Our question is at what biaxial strain in the (10-10) plane the in-plane stress of Tl3AsSe3 (R3m) reaches 0.40 GPa, allowing a tolerance of 0.04 GPa. To answer it, we run calculations with PET-MAD-S 1.6 in UPET 0.3.1. Only -2, -1, +1 and +2 % are available as settings for the runs, and any answer must be chosen from among them.

A first run at +1 % gives us 0.20 GPa. Since the result so far is too low and since more stretching needs more tensile stress, the sensible next step is +2 %. Running it gives 0.38 GPa. This is close enough to 0.40 GPa to count as a match, so no further runs are needed. In total we made two runs.